**Strain along [0001] under uniaxial stress as a control parameter for the minimum direct gap of LiNbCl6 (R-3)**

The aim was to identify the strain along [0001] under uniaxial stress at which LiNbCl6 (R-3) has a minimum direct gap of 1.98 eV, within 0.01 eV. To this end, LDA calculations were carried out with VASP 6.6.1. All calculations were performed on geometries previously relaxed with PBEsol. Only the settings -2.4, -1.6, -0.8 and 0 % could be sampled in the calculations.

The first calculation, performed at -0.8 %, yielded 2.04 eV. The value was too high. To establish the direction of the change, a further run was carried out at -2.4 %, which gave 1.98 eV. This result agrees with the target within the tolerance, so that no further runs were required.